The strain normal to the plane of Sc3InN4 (Cmmm) as a function of biaxial strain in the (001) plane

At which biaxial strain in the (001) plane does the strain normal to the plane of Sc3InN4 (Cmmm) reach -1.1 %, within 0.1 %? This is answered here by calculations with PBEsol in the unnamed plane-wave code. For reference, the available settings are -2.4, -1.2, +1.2 and +2.4 %, and no others.

Starting at -2.4 %, the calculation gives 1.3 %. A value that is too high calls for a change of setting, and a crystal that is stretched in a plane usually gets thinner across it. The next choice is -1.2 %, with a result of 0.6 %. A linear estimate based on the two most recent runs points to about +1.7 %. Running at the nearest setting, +1.2 %, gives -0.6 %. A linear estimate from the last two runs puts the target near +2.2 %. The closest setting that can be used is +2.4 %, and it gives -1.1 %. The value is now close enough to -1.1 %, and the search ends after four runs.